## Finding the pressure at which AlH3 (R-3c) reaches a set elastic constant C33

The elastic constant C33 of AlH3 (R-3c) should reach 220 GPa within 5 GPa. The pressure is varied to find the point. Method: PBEsol, program: Quantum ESPRESSO 7.5. Calculations can be done for 0, 5, 10, 15 and 20 GPa and for no other settings.

The search starts at 0 GPa, which gives 123 GPa.

An extreme setting was used for the first run. The value it gave was too low. The search can only move one way from there. 10 GPa came next. It gave 178 GPa.

Not far enough yet. Going on to 15 GPa gives 199 GPa.

Drawing a straight line through the two latest runs points to about 20.0 GPa. So the next run is at 20 GPa, which gives 218 GPa.

This is within the tolerance. The search ends here.